Setting the mean nearest-neighbour distance of TiB2 (P6/mmm) by adjusting the shear strain between [0001] and [1-100]

Problem: find the shear strain between [0001] and [1-100] for which the mean nearest-neighbour distance of TiB2 (P6/mmm) is 1.942 Å, within 0.001 Å. Method: calculations with PBEsol, carried out in CP2K. Runs are possible at 0, +1.12, +2.25 and +3.38 % and at no other setting.

The search begins with a run at 0 %, which gives 1.951 Å. Next comes +2.25 %, which gives 1.942 Å. It is chosen because the first run, made at the extreme setting, gave a value that was too high, so only settings on the opposite side are left to try. Since this value lies within the tolerance, no further run is needed.